Search log for FeCoNiPt (Pmmm): which pressure gives a lattice parameter c of 3.732 Å, with a tolerance of 0.002 Å? Each point is a PBE calculation in GPAW. Runs can be done at 0, 1.5, 3, 4.5 and 6 GPa only.

Run 1, at 0 GPa, comes out at 3.750 Å. Because pressure usually shortens the lattice parameters, a value that is too high means stepping toward 3 GPa. Result: 3.732 Å. That is within tolerance, so the search stops here.